In this exercise we look for the biaxial strain in the (0001) plane at which Al2CS (R3m) has a minimum direct gap of 1.758 eV, within 0.010 eV. The calculations are done with PBE in CP2K 2026.2. In this exercise the calculations can be carried out only at the settings -3, -2, -1 and 0 %, so the answer must be chosen from among these values.

At -1 %, the starting point, the result is 1.784 eV. This is too high, and a single run does not tell us which way to go, so we make a second run at -3 %. It gives 1.679 eV.

With the target bracketed by the runs at -3 % and -1 %, we take -2 % as the next setting and find 1.735 eV. No available setting meets the tolerance. The target of 1.758 eV lies between the results for the neighbouring settings -2 % and -1 %, but both miss it by too much. Of the two, -2 % comes closest, giving 1.735 eV, and a straight-line interpolation between them places the target at about -1.5 %.